### Finding the biaxial strain in the (0001) plane at which Na3Sb (P6_3/mmc) attains a chosen mean nearest-neighbour distance

I sought the biaxial strain in the (0001) plane at which the mean nearest-neighbour distance of Na3Sb (P6_3/mmc) reaches 3.1318 Å within 0.0010 Å, using PBE calculations in SIESTA. Calculations can be carried out only at the following settings: -0.8, 0, +0.8 and +1.6 %.

The first run, at +0.8 %, gave 3.1488 Å. It is known that stretching a crystal usually moves its atoms apart. As my value so far was too high, I moved to 0 %, where the calculation gave 3.1399 Å. From a linear estimate through the last two points, the target should lie at roughly -0.73 %. I chose -0.8 % as the nearest available setting, which gave 3.1311 Å. This lies within the tolerance around the target of 3.1318 Å, so I ended the search after three runs.

The runs discussed so far are summarised below, in the order in which I made them.

```
strain (%),mean nearest-neighbour distance (Å)
0.8,3.1488
0,3.1399
-0.8,3.1311
```